The goal is a density of 4.684 g/cm³ for Si3GeSn2N8 (Pm), within 0.005 g/cm³, by adjusting the strain along [001] under uniaxial stress. The runs below were done with SevenNet-0 in SevenNet. Only the following settings can be run: -2.4, -1.2, 0, +1.2 and +2.4 %.

The first run, at +2.4 %, gives 4.662 g/cm³. So far the result is too low, and because stretching a crystal usually lowers its density, the search moves to +1.2 %. That run gives 4.685 g/cm³. That is within tolerance of the target, so the search stops here.